**A search over biaxial strain in the (0001) plane for a chosen density of Zn2SeS (P3m1)**

Calculations with PBE in VASP 6.6.1 were used to determine at which biaxial strain in the (0001) plane the density of Zn2SeS (P3m1) came to 4.661 g/cm³, within 0.010 g/cm³. The calculations were restricted to the settings -1, 0, +1 and +2 %, and no other values were accessible.

Starting at 0 %, the first result was 4.587 g/cm³. The result up to this point had been too low. As stretching a crystal usually lowers its density, −1 % lay on the side that should correct this, and it gave 4.654 g/cm³. At −1 % the result, 4.654 g/cm³, met the target, so no further runs were needed beyond these two runs.